To identify which of 14 crystals of three elements has a volume per atom of 23.3 Å³ within 1.0 Å³, we calculate the candidates one at a time with r2SCAN in VASP.

For every candidate, the mean atomic mass is already known and appears in the following table.

| candidate | mean atomic mass (u) |
|---|---|
| CaPdTe (I4_1md) | 91.37 |
| Al3Ni4Sn (Im-3m) | 54.30 |
| Li2MgSb (P6_3/mmc) | 39.99 |
| Cs3ScCl6 (Fm-3m) | 65.64 |
| ZnGeO3 (R-3) | 37.20 |
| MgGeAs2 (Pna2_1) | 61.69 |
| CsRb3Au4 (P4/mmm) | 147.15 |
| NaLi3I4 (Pm-3m) | 68.93 |
| NbAl10W (R-3) | 45.55 |
| KIF4 (I4/mcm) | 40.33 |
| BiSbTe3 (Immm) | 142.71 |
| Si2GeSn (P3m1) | 61.88 |
| Cs3PtF5 (P4/mbm) | 76.53 |
| WBC (P-6m2) | 68.89 |

For crystals of three elements, earlier results link a higher mean atomic mass to a larger volume per atom in most cases, which directs the search. We start with WBC, whose volume per atom comes out at 9.2 Å³. Being below the target, this points to a crystal with a higher mean atomic mass, and BiSbTe3, at 142.71 u, yields 33.1 Å³. This is too high, so we turn to a crystal with a lower mean atomic mass: CaPdTe, with 91.37 u, gives 25.2 Å³. A linear estimate from the last two points suggests a mean atomic mass near 79.02 u. The closest remaining candidate is Cs3PtF5, at 76.53 u, giving 23.0 Å³. The result identifies this crystal as the one sought.